Matching a set density of states near the Fermi level within crystals that contain silver

We look among 10 crystals that contain silver for one whose density of states near the Fermi level is 0.242 states/eV per atom, to within 0.030 states/eV per atom. Each candidate is calculated separately with RPBE in SIESTA 5.4.2. The crystal structures were relaxed beforehand with PBE, a different method from the one used here. The table lists the known mean atomic mass of each candidate.

| candidate | structure | mean atomic mass (u) |
|---|---|---|
| CoAg3 | P-6m2 | 95.64 |
| Al3Ag2 | C2/m | 59.34 |
| NiAgW2 | Pmmm | 133.56 |
| Al3Ag | Cu3Au type | 47.20 |
| SrAg2Hg | Cmcm | 125.99 |
| Al2CuAg | P-6m2 | 56.34 |
| Ga2Fe3Co3Ag2 | P4mm | 69.95 |
| Sc2AlAg5 | R-3m | 82.03 |
| CoAg | WC type | 83.40 |
| In2Ag | I4/mmm | 112.50 |

The choice is guided by earlier results for crystals that contain silver, in which a higher mean atomic mass mostly meant a higher density of states near the Fermi level. First candidate: Al3Ag2. Its density of states near the Fermi level comes out at 0.298 states/eV per atom. Since that is too high, we pick a crystal with a lower mean atomic mass, namely Al2CuAg at 56.34 u. It gives 0.260 states/eV per atom. That matches the target of 0.242 states/eV per atom, so this crystal is the one, found after two runs.